At which biaxial strain in the (001) plane does the mean nearest-neighbour distance of Li2ZnSnSe4 (I-4) come to 2.486 Å, within 0.001 Å? Calculations with PET-MAD-S 1.6, run in UPET 0.3.1, are used to find out. Calculations are available only at -1, 0, +1 and +2 %.

The first run, at 0 %, gives 2.492 Å.

At this stage the result is too high. It is known that stretching a crystal usually moves its atoms apart, so the search moved to -1 %, which gave 2.487 Å.

As this is within the tolerance around the target, the search ends.